How to search crystals of space group Fm-3m that contain iodine for a target density

The task is to pick, from 10 crystals of space group Fm-3m that contain iodine, a crystal whose density is 4.8 g/cm³, give or take 0.1 g/cm³. Each candidate is calculated in turn with PBE, using CP2K.

The following table gives the mean atomic mass of each candidate. These values are known before the search begins.

| candidate | mean atomic mass (u) |
|---|---|
| K3ScI6 | 92 |
| Rb2PtI6 | 125 |
| Li2GaInI6 | 96 |
| Cs2KAsI6 | 114 |
| Cs2AlCuI6 | 112 |
| Na2PtI6 | 111 |
| Na3ScI6 | 88 |
| Cs2PtI6 | 136 |
| Cs2KScI6 | 111 |
| Cs2KSbI6 | 119 |

Let us use what is already known about crystals of space group Fm-3m that contain iodine. For these crystals, earlier results show that a higher mean atomic mass mostly comes with a higher density, and this helps us decide which candidate to try.

We start with Cs2KSbI6, whose density comes out as 3.7 g/cm³. Too low. So the next pick has a higher mean atomic mass. Cs2PtI6, with 136 u, gives 5.0 g/cm³. The result is above the target. Moving to a lower mean atomic mass leads to Rb2PtI6, whose mean atomic mass is 125 u. The calculation gives 4.8 g/cm³. This falls within the tolerance, so the search is complete after three runs, and this crystal is our answer.